Which biaxial strain in the (11-20) plane gives CsLaS2 (R-3m) a density of 4.26 g/cm³, allowing 0.01 g/cm³? The answer comes from calculations with PET-OMat-S, run in UPET. Runs can only be done at -0.8, 0, +0.8 and +1.6 %. Nothing in between is available.

The search begins at 0 %, with a result of 4.22 g/cm³. We know that stretching a crystal usually lowers its density. With the value so far too low, the next setting to try is -0.8 %. It gives 4.26 g/cm³. The target of 4.26 g/cm³ is met within the tolerance, and the search finishes after two runs.